### A target effective hole mass among crystals that contain iodine

Among 10 crystals that contain iodine, a crystal with an effective hole mass of 0.51 mₑ within 0.05 mₑ is sought. The effective hole mass is calculated for one candidate at a time, with PBE in VASP. The minimum direct gap of each candidate is known from earlier calculations and is listed below.

| candidate | minimum direct gap (eV) |
|---|---|
| GePbI4 (C2/m) | 1.426 |
| Tl2SnPbI6 (P4/mmm) | 0.772 |
| NaAg4I5 (C2/m) | 1.336 |
| CsPbICl2 (Pmmm) | 2.924 |
| LiPbI3 (cubic perovskite) | 1.418 |
| CsAu2I3 (Cmcm) | 1.474 |
| CsMnI3 (P6_3/mmc) | 1.865 |
| CuAg3I4 (P-43m) | 1.105 |
| CsSnIBrCl (P4/mmm) | 0.439 |
| KTlI2 (P-3m1) | 2.972 |

Earlier results for crystals that contain iodine show that those with a larger minimum direct gap mostly have a larger effective hole mass. For crystals that contain iodine, this is used to guide the choice.

1. The search starts with Tl2SnPbI6, which gives 0.08 mₑ.
2. With the result too low, CuAg3I4 is calculated next, as its minimum direct gap of 1.105 eV is larger. The value obtained is 0.48 mₑ.

This result is close enough to 0.51 mₑ, and the crystal is taken as the one sought. In total, two runs were made.